### Looking through crystals of space group I-4 that contain selenium for the elastic constant C13 we are after

We have 13 crystals of space group I-4 that contain selenium. We want one with an elastic constant C13 of 67.61 GPa, give or take 1.00 GPa. Each candidate is calculated separately with PBEsol in the unnamed code. First, the known values. Earlier calculations give each candidate's formation energy, as listed here.

| candidate | formation energy (eV/atom) |
|---|---|
| GaCu2BSe4 | -0.28 |
| InCu2BSe4 | -0.24 |
| BeAg2SnSe4 | -0.34 |
| GaInAg2Se4 | -0.39 |
| BeSeO4 | -1.37 |
| ZnAg2SiSe4 | -0.35 |
| ZnCu2GeSe4 | -0.34 |
| ZnCu2SiSe4 | -0.39 |
| LiAgB2Se4 | -0.32 |
| Ga2CuAgSe4 | -0.43 |
| Cd4HgSe5 | -0.49 |
| Zn4BeSe5 | -0.69 |
| GaAuSiSe4 | -0.35 |

Earlier results for crystals of space group I-4 that contain selenium show a trend. Those with a higher formation energy mostly have a higher elastic constant C13. We use this to guide the choice.

The search begins with ZnCu2GeSe4. Its elastic constant C13 is 57.56 GPa. We fell short. So we pick GaCu2BSe4, which has a higher formation energy of -0.28 eV/atom. The result is 67.15 GPa. This is close enough to 67.61 GPa. So this crystal is the one we wanted.